### Which of the crystals of two elements reaches a given band gap

We calculate the band gap of 14 crystals of two elements one by one with HSE06 in the unnamed plane-wave code until one reaches 4.637 eV within 0.300 eV. The calculations start from crystal structures relaxed with PBEsol. Each candidate comes with a known mean atomic mass, collected in the table below.

```
candidate         mean atomic mass (u)
ZrAs (R3m)                        83.1
InN (wurtzite)                    64.4
MnF2 (rutile)                     31.0
MgS (NiAs type)                   28.2
MnO (R-3m)                        35.5
MnTe (Cmc2_1)                     91.3
CrB2 (P6/mmm)                     24.5
Sn3O4 (P4_2/mbc)                  60.0
SiGe (Cm)                         50.4
SiO2 (P3_121)                     20.0
SiO2 (P2_1/c)                     20.0
SiO2 (rutile)                     20.0
CO2 (P2_1/c)                      14.7
MnFe3 (Fm-3m)                     55.6
```

Earlier results establish a rule that holds for crystals of two elements: as the mean atomic mass rises, the band gap mostly falls. This rule steers the search.

The search starts at SiGe, whose band gap is 1.011 eV. The result is too low. A lower mean atomic mass points to SiO2 (P3_121), with 20.0 u, and the calculation gives 7.675 eV. A straight line through the last two results crosses the target at a mean atomic mass near 33.9 u. We therefore calculate MnO, whose mean atomic mass of 35.5 u is closest, and get 3.075 eV. From a linear estimate through the last two results, the target lies at a mean atomic mass of about 30.2 u. The closest remaining crystal, MnF2 (31.0 u), gives 4.827 eV. This crystal meets the target of 4.637 eV, and the search stops.